**Screening films with (11-20) faces that contain tellurium for a target maximum atomic spin moment**

The target was a maximum atomic spin moment of 3.6 μB, within 0.1 μB. The candidates were 9 films with (11-20) faces that contain tellurium. I calculated one at a time, with PBEsol in Quantum ESPRESSO 7.5. The table lists the density of states near the Fermi level of every candidate. These values come from earlier calculations.

\begin{tabular}{lrrr}
\hline
candidate & crystal structure & film & DOS within 0.2 eV of the Fermi level (states/eV per atom) \\
\hline
CrFeTe2(11-20) & P-3m1 & 6.0 Å & 0.937 \\
Ti7Te2S5(11-20) & – & 11 Å, Te at the surface & 0.733 \\
MnCdTe2(11-20) & P-3m1 & 6.2 Å & 0.407 \\
Cr3Te2Se(11-20) & P-6m2 & 7.6 Å & 0.468 \\
CdCoTe2(11-20) & R3m & 6.4 Å & 1.011 \\
CrPtTe2(11-20) & P-3m1 & 4.2 Å & 0.523 \\
Cr2SbTe(11-20) & P-6m2 & 8.0 Å & 0.561 \\
MnNiTe2(11-20) & R-3m & 5.7 Å & 0.515 \\
MnCrTe2(11-20) & P-3m1 & 6.1 Å & 0.643 \\
\hline
\end{tabular}

The choice follows a trend seen for films with (11-20) faces that contain tellurium: where the density of states near the Fermi level is higher, the maximum atomic spin moment is mostly smaller.

1. The first candidate was MnCdTe2(11-20). Its maximum atomic spin moment came out at 4.2 μB.
2. The result was above the target. So I went to a higher density of states near the Fermi level and chose CrPtTe2(11-20) (0.523 states/eV per atom). That gave 2.8 μB.
3. Drawing a straight line through the last two points gives a density of states near the Fermi level of roughly 0.457 states/eV per atom. Cr3Te2Se(11-20), at 0.468 states/eV per atom, is the nearest one left. It gave 3.5 μB.

That matches 3.6 μB within the tolerance. This is the one. It took three runs.